### A search over crystals of space group P4/mmm for a chosen value of c-axis thermal expansion coefficient at 300 K

To find a c-axis thermal expansion coefficient at 300 K of 8.63 ×10⁻⁶/K, within 0.50 ×10⁻⁶/K, among 11 crystals of space group P4/mmm, we calculate the c-axis thermal expansion coefficient at 300 K of single candidates in turn, with PBEsol in VASP.

For each candidate, the table lists the shear modulus from earlier calculations.

| candidate | shear modulus (GPa) |
|---|---|
| TiTa3C4 | 224.9 |
| VWSi4 | 175.6 |
| HfTiC2 | 186.5 |
| ZrHf3N4 | 170.6 |
| Cd3SnSe4 | 29.0 |
| K2PdBr4 | 7.0 |
| Al2NiRu | 108.8 |
| HfTaCN | 201.6 |
| Cd3SnTe4 | 24.1 |
| Cd3SnS4 | 34.3 |
| TaNbB2 | 170.2 |

For crystals of space group P4/mmm, earlier results suggest that shear modulus and c-axis thermal expansion coefficient at 300 K mostly move in opposite directions. A candidate with a higher shear modulus is therefore likely to have a smaller c-axis thermal expansion coefficient at 300 K, and we choose accordingly.

Our first candidate, TiTa3C4, has a c-axis thermal expansion coefficient at 300 K of 4.66 ×10⁻⁶/K.

The value lies below the target. Moving to a lower shear modulus, we calculate HfTaCN, whose shear modulus is 201.6 GPa, and get 6.41 ×10⁻⁶/K.

A linear estimate from the last two results points to a shear modulus of about 172.0 GPa. Of those left, ZrHf3N4 is nearest at 170.6 GPa. It gives 5.63 ×10⁻⁶/K.

For ZrHf3N4, the result went the wrong way despite the rule of thumb. Clearly the shear modulus does not decide everything, and the search goes on. We fall short of the target, so the next candidate is TaNbB2, with a lower shear modulus of 170.2 GPa. Its result is 4.52 ×10⁻⁶/K.

The result for TaNbB2 moved away from the target, against the rule of thumb, so the shear modulus is not all that counts. We continue the search. We fall short of the target, so the next candidate is Al2NiRu, with a lower shear modulus of 108.8 GPa. Its result is 8.38 ×10⁻⁶/K.

This value is within the tolerance, so this crystal is the one we wanted.